Which strain along [010] under uniaxial stress gives Ba2SrTi3O9 (Pmm2) the wanted maximum zone-centre phonon frequency without LO shift

This exercise finds the strain along [010] under uniaxial stress giving Ba2SrTi3O9 (Pmm2) a maximum zone-centre phonon frequency without LO shift of 732.7 cm⁻¹, within 3.0 cm⁻¹. All runs are PBE calculations in the unnamed code. The calculations can be set up for the following settings and no others: -1, 0, +1 and +2 %.

Starting at 0 % gives 711.4 cm⁻¹. Since the value is too low and the direction is unknown, we try +1 %. This gives 690.3 cm⁻¹. A straight line through the last two runs reaches the target at about -1.0 %. The nearest available setting is -1 %, which gives 731.6 cm⁻¹. The result lies within the tolerance, and the target of 732.7 cm⁻¹ is met after three runs.